### Thickness of a film with (10-10) faces required for a target electron affinity in CdTe (wurtzite)

The target is an electron affinity of 3.86 eV for CdTe (wurtzite), within 0.03 eV, and the setting to be found is the thickness of a film with (10-10) faces. All runs use r2SCAN+rVV10 in VASP 6.6.1. All calculations used structures that had been relaxed beforehand with PBE. Only the settings 4, 8.1, 12.1 and 16.2 Å can be used for the calculations.

Starting at 4 Å, the calculation gives 3.54 eV. The starting setting sat at the edge of what is available, and the value it produced is too low. That leaves only settings on one side. Running 12.1 Å next gives 4.02 eV.

The results at 4 Å and 12.1 Å bracket the target. A run at 8.1 Å, between them, gives 3.88 eV. This meets the tolerance, and no further runs are needed.